Target: a bulk modulus of 204.5 GPa ± 2.0 GPa for AlCuO2 (R-3m). Setting varied: pressure. Method: PET-OMAD-S in UPET. Runs are available only at 0, 2, 4, 6 and 8 GPa.

The search starts at 0 GPa, where the value is 179.8 GPa. A run at one limit of the range gave a value that is too low. The search can only move inward from there. Next comes 2 GPa, with a result of 188.7 GPa.

A linear estimate from the last two runs puts the target near 5.6 GPa. The closest setting available is 6 GPa, and it yields 203.8 GPa. This is within the tolerance, and the search ends.

The table below lists all runs described above in the order in which they were made.

```
pressure (GPa),bulk modulus (GPa)
0,179.8
2,188.7
6,203.8
```